# Crystals that contain iridium: search for a given density of states near the Fermi level

We searched 9 crystals that contain iridium for one with a density of states near the Fermi level of 0.245 states/eV per atom (within 0.030 states/eV per atom). Candidates were calculated one after another with WC in Elk. Structure relaxation had been done in advance, with r2SCAN. We used the known mean atomic mass of the candidates, listed here.

\begin{tabular}{lrr}
\hline
candidate & structure & mean atomic mass (u) \\
\hline
MgAlIr2 & Heusler & 109 \\
Al4CuPt2Ir & Cmmm & 94 \\
TaIr2 & P6\_422 & 188 \\
TaCoIrRu & Pmmm & 133 \\
Ba2TaIrO6 & P4/mmm & 74 \\
CoIrSi4 & P4/mmm & 61 \\
CuIrW2 & Pmm2 & 156 \\
CuIrMo2 & Pmm2 & 112 \\
Al3NiCuIr & P4mm & 66 \\
\hline
\end{tabular}

The choice followed earlier results for crystals that contain iridium, in which a higher mean atomic mass was mostly accompanied by a higher density of states near the Fermi level.

For TaIr2, the first candidate, the result was 0.941 states/eV per atom.

Too high. The next candidate, Ba2TaIrO6, had a lower mean atomic mass of 74 u and came out at 0.265 states/eV per atom.

This crystal met 0.245 states/eV per atom, which ended the search after two runs.